### The strain along [001] under uniaxial stress at which SnS (Cmcm) reaches a target transverse strain

At which strain along [001] under uniaxial stress does the transverse strain of SnS (Cmcm) come to −0.5 %, within 0.1 %? I answered this with calculations using rev-vdW-DF2 in VASP. Only -1.6, -0.8, +0.8 and +1.6 % can be used as settings.

A first run at +0.8 % results in −0.2 %.
The value so far is too high. Since a crystal that is stretched in one direction usually shrinks across it, I moved to +1.6 %, which gave −0.5 %.
This is within the tolerance of the target, so I stopped the search here.